Search among films with (001) faces for a target ionisation energy

Search over 14 films with (001) faces for an ionisation energy of 5.09 eV, within 0.20 eV. Method: HSE06. Program: the unnamed code. One candidate per run. The table below gives the mean nearest-neighbour distance of every candidate. These values come from earlier calculations.

| candidate | crystal structure | film | mean nearest-neighbour distance (Å) |
|---|---|---|---|
| Ca2PN3(001) | Cmce | 11.2 Å | 1.8763 |
| Ag2SeO4(001) | Fddd | 12.5 Å | 1.8507 |
| ZnMoO4(001) | P2/c | 7.3 Å | 1.7980 |
| AlSiP3(001) | Pnma | 12.1 Å | 2.2391 |
| Sr5TeSe4(001) | I4/m | 6.3 Å | 3.0964 |
| Ba2CuP2O8(001) | C2/m | 6.6 Å | 1.7297 |
| Bi2SO2(001) | Pnnm | 9.5 Å | 2.2614 |
| LaAs2(001) | P2_1/c | 20.3 Å | 2.6658 |
| Ag2SO3(001) | P2_1/c | 14.1 Å | 1.7737 |
| Ba2SrS3(001) | Immm | 13.2 Å | 3.0327 |
| ZnGeO3(001) | Pnma | 10.0 Å | 1.8941 |
| Mg4VO5(001) | I4/m | 6.4 Å | 2.0856 |
| GeN2(001) | Pa-3 | 7.0 Å | 1.6094 |
| SrGeF6(001) | Fm-3m | 12.6 Å | 1.8673 |

For films with (001) faces, earlier results indicate that the ionisation energy is mostly lower where the mean nearest-neighbour distance is larger. The search uses this to decide which candidate to try.

Run 1 is SrGeF6(001). Its ionisation energy comes out as 10.43 eV.

That is too high. So the next candidate has a larger mean nearest-neighbour distance: Sr5TeSe4(001), with 3.0964 Å. It gives 5.14 eV.

That matches 5.09 eV. Search done after two runs.